Search among crystals of three elements for a specified elastic constant C33

Among 13 crystals of three elements, one is sought whose elastic constant C33 equals 49.2 GPa to within 7.0 GPa. Calculations with PBEsol in VASP are made for a single candidate at a time. Earlier calculations give the following values of volume per atom for the candidates.

| candidate | structure | volume per atom (Å³) |
|---|---|---|
| Ga3P2N | P3m1 | 17.1 |
| CdSnP2 | I-42d | 25.1 |
| InTlS2 | R-3m | 23.4 |
| NbSiC2 | P3m1 | 12.1 |
| ZnBeS2 | R3m | 16.7 |
| LiInSe2 | P3m1 | 25.7 |
| WSeO6 | P4mm | 13.0 |
| Cd3HgTe4 | P-4m2 | 34.3 |
| Zn2HgTe3 | P6_3mc | 30.1 |
| K5AgTe3 | P-62m | 42.6 |
| SnSiO4 | I4_1/a | 9.8 |
| Sc2AlN3 | I-4m2 | 12.9 |
| Al4SbP3 | R3m | 22.5 |

For crystals of three elements, previous results indicate that the elastic constant C33 is mostly lower where the volume per atom is larger, and the search makes use of this. A first calculation, for Sc2AlN3, returns 205.5 GPa. This is too high, so a crystal with a larger volume per atom comes next: Zn2HgTe3, whose volume per atom is 30.1 Å³. It gives 90.6 GPa. A straight line through the two most recent results gives an estimated volume per atom of 36.3 Å³ for the target. Cd3HgTe4, whose volume per atom of 34.3 Å³ is the nearest available, gives 52.6 GPa. The result is within tolerance of the target, which identifies this as the crystal sought.